### FeCo (CsCl type): adjusting strain along [111] under uniaxial stress to reach a given density

At what strain along [111] under uniaxial stress does the density of FeCo (CsCl type) reach 8.621 g/cm³, within 0.009 g/cm³? We answer this with PBEsol calculations in VASP. The settings open to us are limited to 0, +1, +2 and +3 %.

A first calculation at 0 % yields 8.691 g/cm³. So far the result is too high, and stretching a crystal usually lowers its density. That points to +1 %, which gives 8.645 g/cm³. That step went the right way but not far enough, so we moved on to +3 %, which gives 8.555 g/cm³. The last two points, joined by a straight line, meet the target at about +1.5 %. We used +2 %, the nearest setting, which gives 8.599 g/cm³. Neither +1 % nor +2 % gets within the tolerance of the target, although 8.621 g/cm³ lies between their results and the two settings are neighbours. The nearer is +2 %, giving 8.599 g/cm³. Interpolating linearly gives about +1.5 %.